### Screening crystals of three elements for a specified effective hole mass

For 9 crystals of three elements, the aim was to find one with an effective hole mass of 0.50 mₑ, within 0.06 mₑ. The effective hole mass was obtained one candidate at a time, with PBE in SIESTA 5.4.2. All structures used here had first been relaxed with PBEsol.

The minimum direct gap of each candidate is known from earlier calculations and is listed below.

| candidate | structure | minimum direct gap (eV) |
|---|---|---|
| GaInS3 | R3c | 0.59 |
| Sc3Ga2N5 | C2/m | 1.51 |
| LiNbO3 | R-3c | 2.60 |
| HfSiO4 | P2_1 | 2.76 |
| Si3SnO8 | P2/m | 2.85 |
| ZrSiC2 | R3m | 1.00 |
| Ag5I2Cl3 | Immm | 1.06 |
| AlGa3O6 | Cm | 2.81 |
| GaAlAs2 | Cm | 1.04 |

In the search, use was made of earlier results for crystals of three elements, which show that a larger effective hole mass is mostly found together with a larger minimum direct gap.

The first candidate taken was LiNbO3, and its effective hole mass came out as 1.84 mₑ. The result exceeded the target, and Sc3Ga2N5, whose minimum direct gap was 1.51 eV, was chosen for its smaller minimum direct gap. It gave 0.46 mₑ. The target of 0.50 mₑ is met within the tolerance, so this crystal is the one that was sought.